The distance to the site's neighbours of CaSiGe (R3m) as a function of share of Ge replaced by Sb

The question for CaSiGe (R3m) is which share of Ge replaced by Sb puts its distance to the site's neighbours at 2.6360 Å, allowing 0.0030 Å either way. We find out with PBEsol calculations in VASP 6.6.1. Only the settings 0, 6.25, 12.5 and 25 % were available for the calculations.

The search begins at 25 %, with a result of 2.6461 Å. Because the starting setting was already at the edge of the range, a result that is too high leaves the search with only one direction to move in. Trying 6.25 % next gives 2.6258 Å. A linear estimate from the last two runs puts the target near 15.7 %, so we run at 12.5 %, the closest setting available, and get 2.6378 Å. Since the result now agrees with the target within the tolerance, no further runs are needed.

All of the runs described above are gathered in the table that follows, in the order they were made.

| share replaced (%) | mean distance to neighbours (Å) |
|---|---|
| 25 | 2.6461 |
| 6.25 | 2.6258 |
| 12.5 | 2.6378 |